**Matching a required formation energy within crystals that contain magnesium**

Among 10 crystals that contain magnesium, I looked for one with a formation energy of -2.66 eV/atom to within 0.10 eV/atom, running PBE in Quantum ESPRESSO 7.5 on one candidate after the other.

For each candidate, the volume per atom from earlier calculations is as follows.

```
candidate,structure,volume per atom (Å³)
MgAl2Se4,spinel,22.79
MgPb,R-3m,26.79
MgAlGaO4,R3m,10.64
MgSe,rock salt,20.89
MgCd5Se3S3,P3m1,27.44
Sr2MgMoO6,I4/m,12.62
MgHg4S5,R3m,26.19
MgTiHg6,P-6m2,21.69
Mg4ZnS5,C2/m,17.62
MgO,zinc blende,12.28
```

For crystals that contain magnesium, earlier results link a larger volume per atom to a higher formation energy in most cases. This is used to pick the next candidate.

I started with MgHg4S5 and got a formation energy of -0.38 eV/atom. The last result lies above the target. Going to a smaller volume per atom, the choice is Sr2MgMoO6 with 12.62 Å³, giving -2.65 eV/atom. With this result inside the tolerance, the search is complete after two runs.